A search among films with (11-20) faces for a given electron affinity

The target is an electron affinity of 3.5 eV, within 0.1 eV. There are 11 films with (11-20) faces to choose from. Each is calculated in turn with RPBE in GPAW 26.7.0. Relaxation of the structures was done earlier, with PBE. Earlier calculations report the band gap for all candidates. The values are collected in the following table.

```
candidate       crystal structure                    film  band gap (eV)
Ga2PN(11-20)                 P3m1                   7.1 Å          1.132
SiSnC2(11-20)              P6_3mc                   6.7 Å          0.572
InAlN2(11-20)                   –  7 Å, Al at the surface          1.102
TiSiC2(11-20)                P3m1                   8.1 Å          1.011
GaInAsN(11-20)               P3m1                   7.4 Å          0.314
InN(11-20)                      –  7 Å, In at the surface          0.600
ScInN2(11-20)                   –  7 Å, Sc at the surface          1.346
SiGeSn2(11-20)                R3m         6.5 Å, H-capped          1.242
ZnCdO2(11-20)                P3m1                   6.9 Å          0.970
RbAsF6(11-20)                 R-3                  11.7 Å          5.080
GaAlN2(11-20)                P3m1                   6.3 Å          2.227
```

Earlier results for films with (11-20) faces show a trend. Those with a larger band gap mostly have a smaller electron affinity. We use this to guide the choice. We start with SiSnC2(11-20), which gives 4.2 eV. Since the value is too high, we move to a larger band gap. The candidate is GaAlN2(11-20) (2.227 eV), which gives 3.5 eV. This crystal meets the target. The search took two runs.